**Biaxial strain in the (001) plane as a control on the Fermi velocity of Al2CuRh (P4mm)**

This section traces a search for the biaxial strain in the (001) plane at which the Fermi velocity of Al2CuRh (P4mm) equals 5.04 ×10⁵ m/s, within 0.01 ×10⁵ m/s, based on BLYP calculations performed in VASP 6.6.1. It should be kept in mind that the calculations were restricted to -2, -1, 0, +1 and +2 %.

The first run, at 0 %, gives 4.96 ×10⁵ m/s. The value lies below the target. Since one run alone cannot show the direction, we try -2 % next and obtain 4.91 ×10⁵ m/s.

The last step went the wrong way, so the next run is on the other side, at +1 %. It gives 5.04 ×10⁵ m/s. That result is close enough to the target, so no further runs are needed. In total the search took three runs.